### Search over volume per atom for a target pressure in Al (fcc)

The aim is to find the volume per atom that brings the pressure of Al (fcc) to −2.1 GPa, within 0.4 GPa. We answer this with PBEsol+D4 in the unnamed plane-wave code. The available settings are limited to 15.806, 16.241, 16.934 and 17.599 Å³.

A first run at 17.599 Å³ gives a value of −7.4 GPa.

The current value is too low. Since a smaller volume means a higher pressure, the next run uses 16.241 Å³ and gives −2.1 GPa. At 16.241 Å³, the value of −2.1 GPa lies within the tolerance, so the search stops here after two runs.